The search looks for the biaxial strain in the (110) plane that brings the effective electron mass of Si5GeN8 (I-4) to 0.621 mₑ within 0.002 mₑ, using PBEsol calculations in VASP 6.6.1. Only the settings -2, -1, 0, +1 and +2 % are available for runs.

A first run at 0 % yields 0.642 mₑ. This is too high, and one run does not show which way to go, so a second run is made at -2 %. It gives 0.615 mₑ. Next run at -1 %, between -2 % and 0 %, which bracket the target. It gives 0.620 mₑ. That is close enough to 0.621 mₑ, and no further runs are made.